For LiLaV2O7 (I-4m2) we set out to find the strain along [110] under uniaxial stress at which its minimum direct gap reaches 0.92 eV, within 0.01 eV, by calculation with PBEsol+U in SIESTA 5.4.2. The set of settings we were able to run comprises 0, +1, +2 and +3 % and nothing else.

At 0 %, the first calculation returned 0.98 eV.

Since the first result was too high and had come from a setting at the edge of the range, every remaining candidate lay on a single side of it. The search moved to +2 %, and this run gave 0.92 eV.

That is close enough to the target of 0.92 eV, and no further runs were needed.